We searched 14 crystals that contain gallium for one with a transverse speed of sound of 3.655 km/s, within 0.090 km/s. Each candidate was calculated in turn with PET-OMat-S in UPET.

The table lists the mean atomic mass of each candidate, which was already known.

```
candidate       structure  mean atomic mass (u)
GaCuSiSe4            Ama2                    68
AlGaSe3                Cc                    67
Ta6GaPb              Pm-3                   170
AlGaSbAs             Pmm2                    73
Ga6SbAs5               Cm                    76
AlGa2Sb3            I-4m2                    89
TiGa2Ag             P-6m2                    74
Al2GaIn5Te8            C2                   107
AlGaInP3             P3m1                    51
LiGaSi       half-Heusler                    35
GaIrRe6            P4/mmm                   172
Al3Ga2Sb4P            R3m                    74
Sc5GaN6             P-62m                    32
AlGa4P5               I-4                    46
```

We guided the choice by a trend seen in earlier results for crystals that contain gallium. Those with a higher mean atomic mass mostly show a lower transverse speed of sound. The first calculation, for Al3Ga2Sb4P, gives 2.635 km/s. To raise the result, we chose Sc5GaN6, whose mean atomic mass is lower (32 u). This gives 4.287 km/s. A straight line through the last two results puts the target at a mean atomic mass of about 48 u. Of the remaining candidates, AlGa4P5 comes nearest (46 u). It gives 3.671 km/s. Its value matches 3.655 km/s within the tolerance, so this crystal is the one we looked for.